We ask at which biaxial strain in the (001) plane the maximum zone-centre phonon frequency without LO shift of Ba2HfSe2S2 (I4/mmm) reaches 341.4 cm⁻¹, within 5.0 cm⁻¹, and answer this with PET-OMat-S calculations in UPET. Runs are available at -1.2, 0, +1.2 and +2.4 % and at no other settings.

Our first calculation was done at 0 %. It yields 324.4 cm⁻¹. Since the result is too low and one run alone does not show the direction, a second run followed at +1.2 %. It yields 299.7 cm⁻¹. Following a straight line through the two most recent runs, we expect the target around −0.8 %. At −1.2 %, the nearest available setting, we obtain 350.8 cm⁻¹. The search ends without a match. Settings −1.2 % and 0 % are neighbours, and their results bracket the target of 341.4 cm⁻¹ without either falling within the tolerance. The closest is −1.2 %, with 350.8 cm⁻¹. Interpolating linearly between them puts the target at roughly −0.8 %.